Screening crystals that contain titanium for a target density

This page tracks a search through 11 crystals that contain titanium for a density of 11.4 g/cm³ within 0.3 g/cm³, with each candidate calculated separately in SevenNet at the SevenNet-0 level. The following table lists the mean atomic mass of all candidates, which is already available.

\begin{tabular}{lrr}
\hline
candidate & structure & mean atomic mass (u) \\
\hline
CaTi2PbSO5 & Amm2 & 45.51 \\
ZrTiW3C5 & R3m & 75.07 \\
Ti2N & CdI2 type & 36.58 \\
SrCaTi2O6 & Pmm2 & 31.94 \\
TiZnCu2Se4 & I-42m & 69.53 \\
Ti3MoSi2C6 & C2 & 30.65 \\
HfTiSiGeO8 & Imm2 & 37.92 \\
Ti2CN & P4/mmm & 30.44 \\
TiSi3O8 & P3m1 & 21.68 \\
TiW2 & I4/mmm & 138.52 \\
Ti2AlCu & P3m1 & 46.57 \\
\hline
\end{tabular}

Earlier results for crystals that contain titanium show that those with a higher mean atomic mass mostly have a higher density, and this guides which candidate to try next. The first candidate is Ti2CN, and its density comes out as 5.1 g/cm³. Because the result is too low, we choose ZrTiW3C5 next, whose mean atomic mass of 75.07 u is higher. Its value is 11.4 g/cm³. With this result the search is complete, as this crystal is the one we set out to find.